Hf3C2N (Immm): which thickness of a film with (001) faces gave the density of states near the Fermi level we were after

The question was at which thickness of a film with (001) faces the density of states near the Fermi level of Hf3C2N (Immm) would reach 0.27 states/eV per atom, within 0.02 states/eV per atom, and we answered it with PBEsol calculations in Quantum ESPRESSO. Only the settings 4.9, 9.7, 14.6 and 19.4 Å are admissible for the calculations.

We started at 9.7 Å and got 0.41 states/eV per atom. The value so far was too high. One point could not tell us the direction, so a second run at 4.9 Å was needed, and it gave 0.63 states/eV per atom.

The last move took us away from the target, so next we tried 14.6 Å, on the other side. The result was 0.35 states/eV per atom. Since the last step had not gone far enough, we went on past it to 19.4 Å. That gave 0.26 states/eV per atom. This was close enough to 0.27 states/eV per atom, so no further runs were needed.